We next determine the pressure that gives CO2 (rutile) a volume per atom of 12.401 Å³, within 0.090 Å³, through a series of SevenNet-l3i5+D3(BJ) calculations in SevenNet 0.13.0. Runs are available at 0, 0.5, 1, 1.5 and 2 GPa and at no other settings.

The first run, at 0 GPa, gives 14.340 Å³.

The value so far is too high. Since pressure lowers the volume per atom, the next run moved to 1 GPa, which gave 13.110 Å³.

Following a straight line through the two most recent runs, we expect the target around 1.58 GPa. At 1.5 GPa, the nearest available setting, we obtain 12.743 Å³.

The linear estimate based on the last two runs is about 1.97 GPa. Running at 2 GPa, the nearest setting on offer, gives 12.459 Å³.

This is within the tolerance of the target value, so the search ends here after four runs.